# The biaxial strain in the (0001) plane needed for a set band gap of Al5BN6 (R3)

Runs with PBEsol in VASP 6.6.1 are to find the biaxial strain in the (0001) plane at which the band gap of Al5BN6 (R3) is 4.42 eV, within 0.01 eV. Settings other than -0.5, 0, +0.5 and +1 % cannot be run.

At 0 % the result is 4.33 eV.

The value is below target. One run does not show which way to go, so +0.5 % is tried next, giving 4.23 eV.

A straight line through the last two results points to about -0.45 %. -0.5 % is the nearest setting and gives 4.42 eV.

This is within tolerance, and the search ends after three runs.